We want the biaxial strain in the (0001) plane at which WMoTe3Se (P3m1) has a band gap of 0.63 eV, to within 0.02 eV. The runs below use rev-vdW-DF2 in Quantum ESPRESSO. Only the settings -1.2, 0, +1.2 and +2.4 % can be used here, so any value in between has to be judged from these runs.

Starting at +2.4 %, we obtain 0.21 eV. Starting from an extreme setting, the first result was too low. Settings on that side are exhausted by definition, so we move inward to 0 %. The result there is 0.57 eV. We moved toward the target but did not reach it, so we continue to -1.2 %. The result is 0.62 eV. That result is close enough to the target, and the search ends.